The target is a band gap of 0.325 eV ± 0.080 eV. Among 12 crystals that contain selenium, candidates are calculated one by one using PBE (FLEUR). Input structures were relaxed with PBEsol in a separate step.

For guidance, the already known mean atomic mass of the candidates is tabulated below.

```
candidate	mean atomic mass (u)
HfFeSe (half-Heusler)	104.44
MgCdSe2 (I-42d)	73.66
NaSbTeSe (P3m1)	87.83
Gd2SeO (R-3m)	102.37
Mg2Zn3Se2S3 (R3m)	49.89
Ti2SeS (P-6m2)	51.69
Hg2PbSeS2 (I-4m2)	125.25
Mg2ScSe3F (P-6m2)	49.93
Cd4Se3S (Cm)	89.83
PbSe (zinc blende)	143.09
Be4SeS3 (P-43m)	26.40
Pb4TeSe2S (P4mm)	143.30
```

Among crystals that contain selenium, previous calculations indicate that those with a higher mean atomic mass mostly have a smaller band gap, which is used to select the next candidate. The first calculation, for PbSe, yields 0.543 eV. The next candidate, Pb4TeSe2S, has a higher mean atomic mass of 143.30 u, chosen because the last result was too high. Its result is 0.373 eV. This crystal meets the criterion. The search ends after two runs.